# Strain along a shortest lattice vector under uniaxial stress required for a target film height in ReWMo2S8 (single layer)

The question is which strain along a shortest lattice vector under uniaxial stress brings the film height of ReWMo2S8 (single layer) to 3.117 Å, within 0.004 Å. Calculations with PBEsol in SIESTA answer it. Runs are available only at -2, -1, 0, +1 and +2 %.

First run, at 0 %: 3.153 Å. The result exceeds the target, but one point does not fix the direction. Second run at -2 %: 3.209 Å. A straight line through the last two runs reaches the target at about +1.3 %. The nearest available setting, +1 %, gives 3.133 Å. From a straight line through the two latest results, the target is expected near +1.6 %. At +2 %, the nearest setting available, the result is 3.120 Å. This is within tolerance. The search ends.